**Share of Ga replaced by Sc and the volume per atom of Al2Ga3InN6 (Cm)**

We seek the share of Ga replaced by Sc at which Al2Ga3InN6 (Cm) has a volume per atom of 12.29 Å³, within 0.08 Å³. The answer comes from PBE calculations in the unnamed code. The available settings are 0, 33.3, 66.7 and 100 %. No others can be used.

The first run, at 66.7 %, gives 12.92 Å³. This value is too high. With only one run, the direction is open. A second run at 33.3 % gives 12.45 Å³. The last step went the right way but not far enough. So the next run is at 0 %, further on. It gives 12.03 Å³. Two neighbouring settings, 0 % and 33.3 %, bracket the target of 12.29 Å³. Their results both fall outside the tolerance. No other settings lie between them. The best is 33.3 %, with 12.45 Å³. Interpolating in a straight line gives about 21 %.

All runs described above are listed here in order.

```
share replaced (%)  volume per atom (Å³)
66.7                               12.92
33.3                               12.45
0                                  12.03
```